### The share of Sn replaced by Al at which AuSn (NiAs type) reaches a target lattice parameter a

The question here is which share of Sn replaced by Al gives AuSn (NiAs type) a lattice parameter a of 4.335 Å, within 0.006 Å. We calculate the lattice parameter a with PBEsol, using VASP. Our runs are limited to the settings 0, 6.25, 12.5 and 25 %.

At 12.5 %, our first run yields 4.288 Å. The result falls short of the target. To find the direction, we need a second run, and at 6.25 % it gives 4.307 Å.

Since the last step brings us closer without reaching the target, we go on to 0 %, which gives 4.336 Å. The search stops here, with three runs in total, because this value matches 4.335 Å closely enough. If we interpolate between the runs, we find that exactly 4.335 Å lies at about 0.22 %.